Finding the strain along [100] under uniaxial stress that gives ScInN2 (Pna2_1) a set volume per atom

We sought the strain along [100] under uniaxial stress at which the volume per atom of ScInN2 (Pna2_1) reached 14.821 Å³ to within 0.008 Å³, using PET-OMAD-S calculations in UPET. The available runs covered -2.4, -1.2, 0, +1.2 and +2.4 % and no other settings.

Starting at 0 %, we obtained 14.787 Å³.
The result so far was too low. It is known that stretching a crystal usually gives it more volume, so +1.2 % was chosen next and gave 14.824 Å³.
It was within the tolerance, so the search stopped there.